Which of 12 crystals of three elements has a band gap of 4.243 eV, within 0.200 eV? Candidates were calculated one at a time using MS2 in GPAW 26.7.0. Previously calculated mean nearest-neighbour distances of the candidates are listed below.

```
candidate,structure,mean nearest-neighbour distance (Å)
CsClO3,R3m,1.8571
In3As2P,P3m1,2.5927
BaLiF3,cubic perovskite,2.1580
BAsO4,I-4,1.5107
Li2GaAu,F-43m,2.6646
BaCd2As2,P-3m1,2.8502
BaZrO3,cubic perovskite,2.2731
Na3Cl2F,I4/mmm,2.4782
VCu3S4,P-43m,2.2478
AuSbS2,P3m1,2.4459
MgCdSe2,P3m1,2.5947
NaLiH2,P4/mmm,2.2179
```

The choice was guided by earlier results for crystals of three elements, among which a larger mean nearest-neighbour distance mostly went with a smaller band gap.

The initial candidate, BaCd2As2, yielded a band gap of 0.475 eV. Too low. The next candidate, BaZrO3, had a smaller mean nearest-neighbour distance (2.2731 Å) and gave 3.498 eV. A straight-line estimate through the two latest results pointed to a mean nearest-neighbour distance near 2.1309 Å. Among the candidates left, BaLiF3 (2.1580 Å) was closest. Its result was 6.996 eV. A straight line through the last two results put the target at a mean nearest-neighbour distance of about 2.2486 Å. Of the remaining candidates, VCu3S4 came nearest (2.2478 Å) and gave 1.272 eV. The last two results, joined by a straight line, indicated a mean nearest-neighbour distance of roughly 2.2012 Å. The next candidate was NaLiH2 (2.2179 Å), giving 4.217 eV. This crystal fulfilled the target, 4.243 eV, and the search ended after five runs.